Screening of sheets that contain tantalum for a given work function

This report covers a search among 13 sheets that contain tantalum for a work function of 5.89 eV within 0.09 eV. Each candidate is calculated separately with PBEsol in GPAW. For each candidate, the mean nearest-neighbour distance from earlier calculations is as follows.

```
candidate   mean nearest-neighbour distance (Å)
TaNbCS2                                  2.3184
TaNbO4                                   2.0175
Ta2GeO2                                  2.0646
TaMo3Te8                                 2.7134
TaAlTe2Se2                               2.6099
TaNbS4                                   2.4555
TaWS4                                    2.4155
Ta2TeS3                                  2.5018
ZrTaTe2S2                                2.5920
Ta3Se4S2                                 2.5104
TaMoO4                                   2.0377
Ta3MoSe5S3                               2.4801
TaNbSb2Se8                               2.5857
```

Earlier results for sheets that contain tantalum show that those with a larger mean nearest-neighbour distance mostly have a smaller work function. This guides the choice of candidates. First candidate: TaMoO4. Calculated work function: 7.31 eV. Since the result is above target, Ta3MoSe5S3 is chosen for its larger mean nearest-neighbour distance of 2.4801 Å. It gives 5.60 eV. Linear estimate from the last two points: mean nearest-neighbour distance about 2.4051 Å. The closest remaining candidate is TaWS4, at 2.4155 Å, which yields 5.87 eV. The search ends here with this crystal. Total: three runs.